At what biaxial strain in the (0001) plane does the density of Li2NbBiO6 (R3) reach 6.21 g/cm³, within 0.01 g/cm³? Calculations with PBEsol in SIESTA answer this. Calculations can be run at -1.5, -1, -0.5 and 0 % and at no other settings.

The first calculation is done at -0.5 %. It gives 6.13 g/cm³. The value so far is too low. It is known that stretching a crystal usually lowers its density. The next setting is therefore -1.5 %. It gives 6.21 g/cm³. This lies close enough to the target of 6.21 g/cm³. The search stops after two runs.